Tuning the mean nearest-neighbour distance of VTe2 (single layer) by biaxial strain in its plane

We search for the biaxial strain in its plane that brings the mean nearest-neighbour distance of VTe2 (single layer) to 2.672 Å. The tolerance is 0.001 Å. All runs use PBEsol in GPAW 26.7.0. We can run at 0, +1, +2 and +3 %. No other settings are possible.

The search begins with a run at 0 %, which gives 2.666 Å. So far the result is too low. Since stretching a crystal usually moves its atoms apart, the next run uses +2 %. The result is 2.678 Å. A linear estimate from the last two runs points to about +1.0 %. We run at +1 %, the closest setting available. The result is 2.672 Å. This falls within the tolerance of the target value, 2.672 Å. The search ends after three runs.

All runs described above are listed here in order.

\begin{tabular}{lr}
\hline
strain (\%) & mean nearest-neighbour distance (Å) \\
\hline
0 & 2.666 \\
2 & 2.678 \\
1 & 2.672 \\
\hline
\end{tabular}